In2TeS (R-3m): adjusting the pressure to reach a set Fermi velocity

For In2TeS (R-3m), we look for the pressure at which the Fermi velocity comes to 6.895 ×10⁵ m/s, allowing a deviation of 0.010 ×10⁵ m/s. Each run uses PBE in VASP. Calculations are available only at the following settings: 0, 0.5, 1 and 1.5 GPa.

The first run, at 0 GPa, gives 6.819 ×10⁵ m/s. Our first choice was an extreme setting, and it produced a value that is too low. Only one side of the range is left to search. Running 0.5 GPa gives 6.900 ×10⁵ m/s. With this result inside the tolerance, the search ends after two runs.